Question: which of 15 crystals of space group P3m1 has an effective hole mass of 1.12 mₑ, within 0.03 mₑ? The effective hole mass is calculated with LDA in the unnamed plane-wave code, one candidate at a time.

Known band gaps of the candidates, from earlier calculations:

| candidate | band gap (eV) |
|---|---|
| Mg6TeSe3S2 | 1.4 |
| Al3AsP2 | 1.2 |
| Zn6TeSe3S2 | 0.3 |
| InBN2 | 0.4 |
| AlGa2As3 | 0.8 |
| Mg3Zn2CdSe6 | 1.2 |
| AlGa2P3 | 1.3 |
| ZrPI | 1.3 |
| Mg8Te2Se3S3 | 1.3 |
| Al6Sb3As2P | 0.4 |
| ZrPCl | 1.6 |
| Al3As2P | 1.2 |
| Mg2ZnCdO4 | 1.0 |
| Mg4ZnCdSe6 | 1.4 |
| Al2GaP3 | 1.4 |

The choice uses a trend from earlier results for crystals of space group P3m1: where the band gap is larger, the effective hole mass is mostly larger.

For Al3As2P, the first candidate, the effective hole mass is 0.27 mₑ. Too low, so next a crystal with a larger band gap: ZrPCl, at 1.6 eV. It gives 1.11 mₑ. This is the crystal sought, and the search stops here after two runs.